## Which biaxial strain in the (010) plane gives NbRuO4 (Cmmm) the wanted strain normal to the plane

I looked for the biaxial strain in the (010) plane that brings the strain normal to the plane of NbRuO4 (Cmmm) to -0.654 %, within 0.100 %, using PBEsol in VASP 6.6.1 and trying one setting after another. The settings open to us are -3, -1.5, +1.5 and +3 %, and no other values can be run.

At -3 %, the first calculation came out at 1.500 %.
Since the value was too high and a crystal that is stretched in a plane usually gets thinner across it, the sensible next step was -1.5 %. It gave 0.736 %.
From a linear estimate based on the last two runs, the target should lie near +1.2 %, so I went to the nearest available setting, +1.5 %, and got -0.723 %.
Since this lies within the tolerance, the search was complete after three runs.